## Matching a required volume per atom within crystals that contain tungsten

This entry records a search among 11 crystals that contain tungsten for one with a volume per atom of 8.97 Å³, within 0.30 Å³. Candidates are calculated one after another with r2SCAN, using the unnamed code.

For each candidate, the mean atomic mass is known in advance:

| candidate | mean atomic mass (u) |
|---|---|
| TaW (CsCl type) | 182 |
| HfTiW2O8 (Cmm2) | 60 |
| TiWO4 (Cmmm) | 49 |
| PtWSi (half-Heusler) | 136 |
| V6WN7 (R-3) | 42 |
| NbWSiC (P3m1) | 79 |
| W2SO5 (P4mm) | 60 |
| HfWO4 (Cmmm) | 71 |
| W7Mo (Pm-3) | 173 |
| Zr2Cr2ReW (C2/m) | 109 |
| WMoSn2O10 (Pm) | 48 |

The choice is guided by earlier results for crystals that contain tungsten: in these, the volume per atom is mostly larger where the mean atomic mass is higher.

Starting with HfWO4, the result is 11.95 Å³.

The result exceeds the target, so a crystal with a lower mean atomic mass is needed. V6WN7, with 42 u, gives 8.87 Å³.

That matches the target of 8.97 Å³, and the search stops after two runs.